Finding the biaxial strain in its plane that gives HfTeSe (single layer) the mean nearest-neighbour distance I want

The aim is to locate the biaxial strain in its plane for which the mean nearest-neighbour distance of HfTeSe (single layer) comes to 2.7554 Å within 0.0030 Å, using r2SCAN in VASP 6.6.1. Only 0, +1.5, +3 and +6 % are available as settings for the runs.

The search begins at 0 %, which gives 2.7433 Å. At this point the result is too low. We know that stretching a crystal usually moves its atoms apart, so the search moves to +1.5 %, and that run gives 2.7562 Å. That is within the tolerance of the target, so the search stops here. Between the runs, an interpolation puts the exact value of 2.7554 Å at roughly +1.41 %.